**Locating the biaxial strain in the (0001) plane at which ScGe2SbSe5 (P3m1) reaches the wanted density**

This search fixes the biaxial strain in the (0001) plane for which ScGe2SbSe5 (P3m1) reaches a density of 5.46 g/cm³, give or take 0.01 g/cm³. Calculations: rev-vdW-DF2, VASP. We can run the calculations only at -2.25, -1.5, -0.75 and 0 %.

We begin with 0 %, which yields 5.41 g/cm³. So far the value is too low, and stretching a crystal usually lowers its density. This points to -1.5 % as the next setting. It gives 5.51 g/cm³. The linear estimate from the last two runs points to -0.75 %. We run at -0.75 %, the closest setting we have, and get 5.46 g/cm³. This is within the tolerance, so the search stops here.